Here the task is to pick, out of 11 crystals of space group P-4m2, one whose bulk modulus is 192.23 GPa, within 3.00 GPa. Each candidate is run separately with PET-OMat-S in UPET 0.3.1. For each candidate, the volume per atom is available from earlier calculations:

| candidate | volume per atom (Å³) |
|---|---|
| Y2AgAuSb4 | 24.5 |
| InPtSn | 22.9 |
| HgCdTe2 | 36.7 |
| SrPdPt | 20.6 |
| AlFeCo3Pd3 | 13.1 |
| Si4GeC3 | 12.6 |
| B2SbP | 14.8 |
| NiCuAg4Sn2 | 17.4 |
| Mn4Co2SiSn | 12.3 |
| YGaN2 | 15.0 |
| La2CoCuSb4 | 24.7 |

Going by earlier results for crystals of space group P-4m2, those with a larger volume per atom mostly have a lower bulk modulus. This guides which one to try.

The first candidate is HgCdTe2, and its bulk modulus comes out as 33.05 GPa. To bring the value up, Si4GeC3 is next, as its volume per atom is smaller (12.6 Å³). The result is 152.23 GPa. With the last result too low, Mn4Co2SiSn follows (volume per atom 12.3 Å³, which is smaller), and it gives 194.08 GPa. This crystal matches 192.23 GPa within tolerance, which ends the search.